# Tuning the strain normal to the plane of TiAl2NiCu4 (Pmmm) by biaxial strain in the (010) plane

Here the biaxial strain in the (010) plane is varied until the calculated strain normal to the plane of TiAl2NiCu4 (Pmmm) lies within 0.200 % of 2.320 %. All runs use PBEsol in the unnamed plane-wave code. Runs are possible only at the following settings: -2, -1, +1 and +2 %.

Starting at +1 %, the workflow obtains -0.961 %. The value obtained so far is too low. Because a crystal that is stretched in a plane usually gets thinner across it, the search moves to -1 %, which gives 1.125 %.

Following a straight line through the previous two runs, the target should lie near -2.1 %. The nearest setting that can be used is -2 %, and it yields 2.373 %. This result lies within the tolerance around the target of 2.320 %, so the search stops here after three runs.

The following table gathers the runs from the preceding steps, kept in the order in which they were made.

```json
[
  {"strain (%)": 1, "normal strain (%)": -0.961},
  {"strain (%)": -1, "normal strain (%)": 1.125},
  {"strain (%)": -2, "normal strain (%)": 2.373}
]
```